The question is which of 10 crystals of two elements comes within 0.6 Å³ of a volume per atom of 32.5 Å³. Calculations with PBEsol in the unnamed plane-wave code check one candidate at a time.

The following list shows the mean atomic mass, known for all candidates.

```
candidate           mean atomic mass (u)
MoIr (Pmma)                       144.09
AlCo3 (Cu3Au type)                 50.95
SiO2 (P4_32_12)                    20.03
TiB2 (P6/mmm)                      23.16
HgSb (zinc blende)                161.18
CoAs3 (Im-3)                       70.92
FeAs (CsCl type)                   65.38
Cd3As2 (Pn-3m)                     97.41
SiO (CsCl type)                    22.04
NaCl (P6_3/mmc)                    29.22
```

Earlier results on crystals of two elements guide the selection. Where the mean atomic mass is higher, the volume per atom is mostly larger as well.

1. The search begins with CoAs3, whose volume per atom is 16.9 Å³.
2. The result falls short of the target. We move to a higher mean atomic mass and pick HgSb (161.18 u), which gives 32.8 Å³.

The value falls within the tolerance, which makes this the crystal the search looks for.